### Picking a crystal by maximum gap near the Fermi level among tungsten-doped crystals that contain oxygen

The goal is to find, among 10 tungsten-doped crystals that contain oxygen, a crystal whose maximum gap near the Fermi level is 2.71 eV to within 0.06 eV. The maximum gap near the Fermi level was computed with r2SCAN in the unnamed plane-wave code, candidate by candidate. From earlier calculations we already know the change in volume per atom of every candidate:

| candidate | crystal structure | defect | change in volume (%) |
|---|---|---|---|
| TaNbAl2O8 | Pnc2 | W-doped, cell of 48 atoms | -0.2 |
| Nb2Cu3O8 | P-1 | W-doped, cell of 26 atoms | -0.4 |
| TaNbO5 | Immm | W-doped, cell of 28 atoms | -0.5 |
| ZrSiO4 | I4_1/amd | W-doped, cell of 48 atoms | -0.5 |
| ZrO2 | P2_1/c | W-doped, cell of 24 atoms | -1.2 |
| LaAlO3 | R-3c | W-doped, cell of 40 atoms | 3.1 |
| CaMoO4 | I4_1/a | W-doped, cell of 48 atoms | 0.0 |
| TaAlO4 | Pbcn | W-doped, cell of 48 atoms | -0.2 |
| TiO2 | Pnma | W-doped, cell of 24 atoms | 1.5 |
| MgMoO4 | C2/m | W-doped, cell of 24 atoms | 0.2 |

Among tungsten-doped crystals that contain oxygen, the earlier data show change in volume per atom and maximum gap near the Fermi level mostly rising together: a larger change in volume per atom usually means a larger maximum gap near the Fermi level. The choice of candidates follows that.

Starting with W-doped LaAlO3, the calculated maximum gap near the Fermi level is 2.95 eV.

Since the result is above the target, I picked a crystal with a smaller change in volume per atom, W-doped MgMoO4 with 0.2 %, and got 4.16 eV.

W-doped MgMoO4 went in the opposite direction to what the change in volume per atom suggested, so the change in volume per atom is only a rough guide. Since the result is above the target, I picked a crystal with a smaller change in volume per atom, W-doped ZrO2 with -1.2 %, and got 2.54 eV.

Since the result is below the target, I picked a crystal with a larger change in volume per atom, W-doped TaNbO5 with -0.5 %, and got 2.22 eV.

W-doped TaNbO5 went in the opposite direction to what the change in volume per atom suggested, so the change in volume per atom is only a rough guide. Since the result is below the target, I picked a crystal with a larger change in volume per atom, W-doped TaNbAl2O8 with -0.2 %, and got 2.68 eV.

It's within the tolerance, so this is the one. Total: five runs.